# Cd4TeSe2S (Pm): finding the strain along [010] under uniaxial stress that gives a chosen minimum direct gap

The task is to find the strain along [010] under uniaxial stress that gives Cd4TeSe2S (Pm) a minimum direct gap of 0.984 eV, to within 0.007 eV. The minimum direct gap is calculated with HSE06@PBE in GPAW. Before these calculations, the structures were relaxed with PBE. Runs are possible at -1.5, -0.75, 0, +0.75 and +1.5 % and at no other setting.

We begin at 0 %. The result is 0.953 eV. With the value below the target, a probe at +1.5 % follows. It returns 1.013 eV. A linear estimate from the last two runs puts the target near +0.78 %. We run at +0.75 %, the closest available setting, and obtain 0.984 eV. The result of 0.984 eV at +0.75 % meets the target. In total, three runs were needed.